## Reaching a target mean nearest-neighbour distance in Mg2AsCl (P3m1) by varying the biaxial strain in the (0001) plane

The task is to find the biaxial strain in the (0001) plane that brings the mean nearest-neighbour distance of Mg2AsCl (P3m1) to 2.5477 Å, within 0.0010 Å. Each run is a PBEsol calculation in GPAW 26.7.0. Runs are available only at -2.4, -1.2, 0, +1.2 and +2.4 %.

First run: at -1.2 %, the result is 2.5256 Å.

At this point the value is too low. A known fact helps here: stretching a crystal usually moves its atoms apart. It points the search toward 0 %. The value for 0 % is 2.5329 Å.

A linear estimate from the last two runs points to about +2.4 %. The closest setting we can use is +2.4 %. The result there is 2.5479 Å.

The target was 2.5477 Å. This result lies within the tolerance, so we stop after three runs.